# Searching crystals of space group P4/mmm for a wanted formation energy

We search 12 crystals of space group P4/mmm for a formation energy of −2.438 eV/atom, allowing 0.090 eV/atom either way. One candidate at a time, the formation energy is calculated with AM05 in SIESTA.

The table below lists the mean atomic mass of each candidate, which is already known.

```
candidate	mean atomic mass (u)
InNi2Au	107.3
ZnCdCu2O4	46.1
SrGaNO2	40.7
SrTi2PbO6	48.7
GaNi5P	56.3
TaNbC2	74.5
Sr2TlAgO4	68.9
Pt2SeO	121.3
Sr2GaAgO4	52.1
Sr2InAgO4	57.7
CaGe2Sn	76.0
CaSn2PbO6	58.1
```

When choosing among crystals of space group P4/mmm, it helps that a higher mean atomic mass has mostly gone with a higher formation energy in earlier results for such crystals. We let this guide the search. The search opens with InNi2Au, whose calculated formation energy is −0.063 eV/atom. The value lies above the target, so we turn to SrTi2PbO6, whose mean atomic mass of 48.7 u is lower. It comes out at −2.823 eV/atom. A linear estimate from the last two results suggests a mean atomic mass of roughly 56.9 u. GaNi5P, with 56.3 u, is the nearest candidate left, and its result is −0.477 eV/atom. A straight line through the last two results puts the target at a mean atomic mass of about 49.9 u. Of the candidates left, Sr2GaAgO4 comes nearest (52.1 u), and it gives −2.042 eV/atom. At this point the search has run out of candidates. Based on what we have computed and on the rule we followed, a crystal with a mean atomic mass between 48.7 u and 52.1 u is what we need, yet no untried candidate has one. Of everything computed in four runs, SrTi2PbO6 came closest with −2.823 eV/atom.